**Films with (11-20) faces: identification of a crystal with a specified ionisation energy**

Task: among 10 films with (11-20) faces, find one with an ionisation energy of 5.3 eV ± 0.1 eV. Candidates are calculated one by one with LDA in Quantum ESPRESSO 7.5. Prior to these calculations, all structures had been relaxed with r2SCAN. The band gap of each candidate, taken from earlier calculations, is listed below.

```
candidate         crystal structure              film  band gap (eV)
ZnHgTeSe(11-20)                 R3m             8.6 Å          0.849
CsClO3(11-20)                   R3m            12.7 Å          5.239
CaCuP(11-20)               P6_3/mmc             8.0 Å          0.689
Ca2BrN(11-20)                  R-3m             5.5 Å          0.484
ScAl2InN4(11-20)               P3m1             8.3 Å          1.438
Cs2O(11-20)                    R-3m             4.1 Å          0.852
CdHgS2(11-20)                   R3m             8.3 Å          1.012
Li2HCl(11-20)                  R-3m             8.3 Å          3.305
SiGe(11-20)                wurtzite  11.9 Å, H-capped          1.087
SiSn(11-20)                wurtzite   8.5 Å, H-capped          1.403
```

In earlier results for films with (11-20) faces, the ionisation energy is mostly higher where the band gap is larger. This was taken as a guide for the search among films with (11-20) faces.

For ScAl2InN4(11-20), taken first, the ionisation energy is found to be 5.1 eV. This is too low, so a crystal with a larger band gap is taken next: Li2HCl(11-20), with 3.305 eV. It gives 5.4 eV. This result meets the target of 5.3 eV, so the crystal sought has been found, after two runs.